The question here is at which biaxial strain in the (001) plane the in-plane stress of Sn (diamond) reaches 1.3 GPa, within 0.2 GPa. We answer it with PBEsol calculations in the unnamed code. The available settings are limited to -3, -1.5, +1.5 and +3 %.

Starting at +1.5 %, the result is 0.8 GPa.

Our current value is too low, and more stretching needs more tensile stress. The search therefore moves to +3 %, which gives 1.6 GPa. Here the search finds no suitable setting. Neighbours +1.5 % and +3 % give results on either side of 1.3 GPa, and both are outside the tolerance. The best we can do is +3 %, at 1.6 GPa. Interpolating in a straight line between the two results, the target would be reached at about +2.4 %.